To find which of 11 crystals that contain aluminium has a mean nearest-neighbour distance of 2.49 Å within 0.03 Å, I calculated the mean nearest-neighbour distance for one candidate at a time with r2SCAN in the unnamed code. The mean atomic mass is already known for every candidate, as listed below.

```
candidate                 mean atomic mass (u)
VAlO3 (cubic perovskite)                 25.18
TaAl6W (P4/mmm)                          65.84
TiAlWMo (P4mm)                           88.66
Al8CoNi3 (Pm-3m)                         37.57
AlPt2 (P6_3/mmc)                        139.05
AlCu (NiAs type)                         45.26
Al2NiCu (P4/mmm)                         44.05
Al2O3 (R-3c)                             20.39
Al4NiPt3 (R3)                            93.98
Ti3Al2Mo (P-3m1)                         48.92
TaAl3Ru2 (P4mm)                          77.34
```

A rule of thumb from earlier work on crystals that contain aluminium: where the mean atomic mass is higher, the mean nearest-neighbour distance is mostly larger. This guides the choice here. For TaAl6W, the first one tried, the mean nearest-neighbour distance is 2.70 Å. Too high. A lower mean atomic mass should help, so Al2NiCu is next, with a mean atomic mass of 44.05 u, and it gives 2.50 Å. So this crystal is the one, found after two runs.